# Searching among crystals of space group P6_3mc for a chosen longitudinal speed of sound

Among 11 crystals of space group P6_3mc, is there one whose longitudinal speed of sound comes to 5.892 km/s, within 0.200 km/s? The longitudinal speed of sound of each candidate is worked out in turn, using PET-OMat-S in UPET. Each candidate comes with a known mean atomic mass, listed here:

```
candidate  mean atomic mass (u)
ReBC                         70
TaSiC2                       58
LiYGe                        56
SiPb3                       162
NbSiC2                       36
ZrTiRe4                     147
ZrTaAlC                      78
AlGaInP3                     51
ScGaAu                      104
CdPbSe2                     119
TaNiGe                      104
```

Earlier results for crystals of space group P6_3mc show that those with a higher mean atomic mass mostly have a lower longitudinal speed of sound, which helps to guide the choice.

The first candidate is NbSiC2, with a longitudinal speed of sound of 7.722 km/s. That is too high, so the next candidate should have a higher mean atomic mass: ZrTaAlC, with 78 u. It gives 5.875 km/s. With that result, the search has found its crystal, after two runs.